A survey of films with (001) faces for a chosen electron affinity

Our goal is an electron affinity of 3.08 eV, within 0.10 eV, and the candidates are 12 films with (001) faces. Each is calculated separately with TPSS using VASP. It should be kept in mind that the geometries come from a prior relaxation with r2SCAN.

The table below lists, for each candidate, the band gap obtained in earlier calculations.

```
candidate    crystal structure    film  band gap (eV)
MgTe(001)            rock salt  17.9 Å          0.807
CsReO4(001)           I4_1/amd  14.7 Å          4.304
AgCl(001)            rock salt  16.3 Å          1.112
SiO2(001)             P4_12_12   8.9 Å          4.030
HfSnO4(001)             P2_1/m  13.6 Å          2.391
TaNO(001)               P2_1/c   7.7 Å          2.046
In2AsP(001)              P2_13  11.1 Å          0.621
NaI(001)             rock salt  12.8 Å          4.087
NaSbO2(001)               C2/c   8.7 Å          1.975
HfO2(001)               rutile   8.0 Å          3.455
SrZrO3(001)               Pnma   8.6 Å          3.685
BeO(001)              P4_2/mnm  13.4 Å          5.723
```

In earlier results for films with (001) faces, a larger band gap has mostly been accompanied by a smaller electron affinity. We use this trend to decide which of the candidates to examine.

The first candidate is MgTe(001), and its electron affinity comes out as 4.15 eV. That result is too high, so a crystal with a larger band gap comes next: TaNO(001), whose band gap is 2.046 eV. It gives 4.78 eV. With TaNO(001), the value moved away from the target rather than toward it. This shows that the band gap is not the only factor, and the search goes on. Being above the target, the result points toward a larger band gap, so we calculate CsReO4(001) (4.304 eV) and find 3.07 eV. With that, the search is over, since this crystal matches the target within the tolerance after three runs.